### Setting the in-plane stress of Si5GeN8 (Pm) by variation of biaxial strain in the (001) plane

The biaxial strain in the (001) plane giving an in-plane stress of 5.0 GPa ± 0.5 GPa for Si5GeN8 (Pm) is sought. Runs are made with GFN1-xTB in tblite 0.8.0. The available settings are limited to -1.5, -0.75, +0.75 and +1.5 %.

Run 1, at +0.75 %: 2.4 GPa.

Because more stretching needs more tensile stress, and the value obtained so far is too low, the search was moved to +1.5 %. This run gave 4.7 GPa. This meets the target of 5.0 GPa within the tolerance. No further runs were made.